One at a time, 13 nitrogen-doped crystals that contain oxygen are calculated with PBEsol in Quantum ESPRESSO until one shows a maximum gap near the Fermi level of 1.29 eV, within 0.10 eV.

Listed below is the change in volume per atom of each candidate, taken from earlier calculations.

```
candidate    crystal structure                     defect  change in volume (%)
CsHSO4                  P2_1/c  N-doped, cell of 28 atoms                   1.5
In2Ge2O7                  C2/m  N-doped, cell of 33 atoms                   0.4
Ag4SO                    P-43m  N-doped, cell of 24 atoms                  −0.7
Sr2ZrTiO6                 I4/m  N-doped, cell of 40 atoms                   0.5
BaO                  rock salt  N-doped, cell of 32 atoms                   0.4
Si3GeO8                    P-4  N-doped, cell of 24 atoms                   1.4
NaO                      P-62m  N-doped, cell of 36 atoms                   0.9
Mg2TiO4                   Imma  N-doped, cell of 28 atoms                   1.0
LiNbO2                P6_3/mmc  N-doped, cell of 32 atoms                   0.7
Ba3Sr3P4O16               C2/m  N-doped, cell of 26 atoms                   1.2
Bi2SO2                  I4/mmm  N-doped, cell of 25 atoms                   0.6
ZrSi3O8                     C2  N-doped, cell of 24 atoms                   2.0
Ba2SiO4                   Pnma  N-doped, cell of 28 atoms                   0.7
```

The choice is guided by earlier results for nitrogen-doped crystals that contain oxygen: in these, a larger change in volume per atom mostly comes with a larger maximum gap near the Fermi level.

1. Calculated first, N-doped Ba2SiO4 gives 3.32 eV.
2. Too high a result calls for a smaller change in volume per atom, and N-doped Ag4SO, with −0.7 %, gives 0.77 eV.
3. With the result below the target, N-doped BaO is chosen for its larger change in volume per atom of 0.4 %. It gives 1.23 eV.

The crystal thus meets the target within the tolerance, and the search ended.